# Finding a crystal with a given effective hole mass among crystals that contain gallium

In this example we search 12 crystals that contain gallium for an effective hole mass of 0.159 mₑ, allowing 0.010 mₑ, and we calculate the effective hole mass of one candidate at a time with r2SCAN in GPAW. Before starting, we list the minimum direct gap of each candidate, which is known from earlier calculations.

| candidate | structure | minimum direct gap (eV) |
|---|---|---|
| GaBSbAs | R3m | 1.121 |
| Ga2TeSe2 | P1 | 1.594 |
| AlGaCdTe4 | I-4 | 2.067 |
| AlGa3P4 | P-43m | 1.997 |
| AlGaIn2As4 | P-42m | 0.756 |
| GaBN2 | P3m1 | 3.643 |
| Ga5In2As7 | Cm | 0.551 |
| GaB5As6 | Pmm2 | 0.677 |
| GaAlSb2 | P-4m2 | 0.916 |
| Al2GaSb2As | Imm2 | 0.950 |
| NaGaTe2 | I-42d | 2.002 |
| GaInCdTe4 | P222 | 1.007 |

Among crystals that contain gallium, a larger minimum direct gap has mostly gone together with a larger effective hole mass in earlier results. We use this trend to decide which candidate to try next.

Our first choice is GaInCdTe4, for which we obtain 0.270 mₑ. As the last result is too high, we pick Ga5In2As7, whose minimum direct gap of 0.551 eV is smaller, and find 0.091 mₑ. The straight line through the two most recent results reaches the target at a minimum direct gap of about 0.724 eV. Choosing the nearest remaining crystal, AlGaIn2As4 with 0.756 eV, we find 0.123 mₑ. By a linear estimate from the last two results, the target should lie at a minimum direct gap of about 0.987 eV. The candidate left that comes nearest is Al2GaSb2As, with 0.950 eV, and its result is 0.166 mₑ. That falls within the tolerance, so the search ends here with this crystal after four runs.